## Effective hole mass across crystals of space group Cm: search for a target value

Using GPAW 26.7.0 with LDA, candidates from 8 crystals of space group Cm are calculated one by one until one has an effective hole mass of 0.12 mₑ within 0.03 mₑ.

From earlier calculations, each candidate has a known minimum direct gap:

```
candidate      minimum direct gap (eV)
InAlN2                            1.38
Ti2SnPb3O9                        2.48
Ge5Te4S                           0.41
AlGa4As5                          0.74
Ge4SN4O                           2.78
Mg6Te3SeS2                        2.04
Cs2Cd2Sb2SeS5                     1.27
Mg2Zn3O5                          1.62
```

Guiding the choice is a trend from earlier results for crystals of space group Cm: those with a larger minimum direct gap mostly have a larger effective hole mass.

1. The first candidate is Mg2Zn3O5, and its effective hole mass comes out as 0.74 mₑ.
2. Since the result exceeds the target, AlGa4As5 follows, with a smaller minimum direct gap of 0.74 eV, and yields 0.11 mₑ.

This is the crystal that was looked for. It meets 0.12 mₑ, and the search needed two runs.